Adjusting strain along [001] under uniaxial stress to set the maximum zone-centre phonon frequency without LO shift of Cd2SeS (P4/mmm)

Objective: find the strain along [001] under uniaxial stress at which the maximum zone-centre phonon frequency without LO shift of Cd2SeS (P4/mmm) reaches 193 cm⁻¹ within 2 cm⁻¹. Each run is an r2SCAN+D4 calculation in the unnamed plane-wave code. Runs are available only at the following settings: -1.6, -0.8, 0, +0.8 and +1.6 %.

Starting at +0.8 %, the result is 200 cm⁻¹. This is above the target. One run does not show in which direction to move, so a second run is made at -0.8 %. It gives 217 cm⁻¹. A straight line through the last two runs reaches the target at about +1.46 %. The nearest available setting is +1.6 %, which gives 192 cm⁻¹. This meets the target within the tolerance, which concludes the search.